Target: a transverse strain of 0.53 % for Ta2NbVO10 (Pm), within 0.05 %. Variable: strain along [001] under uniaxial stress. Method: PBE in VASP 6.6.1. For this search, runs are limited to -1.5, -0.75, +0.75 and +1.5 %.

The search starts at +0.75 %, which gives −0.27 %. −0.75 % is chosen next because the value so far is too low and a crystal that is stretched in one direction usually shrinks across it. It gives 0.27 %. A straight line through the two latest results gives about −1.47 %. The nearest setting that can be used is −1.5 %. It gives 0.56 %. With this result inside the tolerance of the target, the search is complete.